## Which of the crystals of space group Cm that contain sulfur has the wanted formation energy

Target: a formation energy of -0.232 eV/atom, within 0.010 eV/atom. The candidates are 9 crystals of space group Cm that contain sulfur. We run LDA calculations in CP2K, one crystal after another. Earlier calculations cover the mean nearest-neighbour distance of each candidate. The values are collected in this table.

```
candidate	mean nearest-neighbour distance (Å)
CoMoSe2S2	2.30
Hg4Se3S	2.58
Hg2SeS	2.55
Zn4TeSeS2	2.36
Sn3Se4S2	2.63
Bi2Sb2Te2SeS3	2.69
Hg4SeS3	2.53
MoSnS4	2.42
GePbS3	2.38
```

In earlier results for crystals of space group Cm that contain sulfur, candidates whose mean nearest-neighbour distance is larger mostly have a formation energy that is higher. We rely on this when choosing. Candidate 1 is Zn4TeSeS2. It gives -0.696 eV/atom. Since the value is too low, we look for a larger mean nearest-neighbour distance. Bi2Sb2Te2SeS3 has 2.69 Å. It gives -0.234 eV/atom. This crystal meets the target of -0.232 eV/atom within the tolerance. We stop here, after two runs.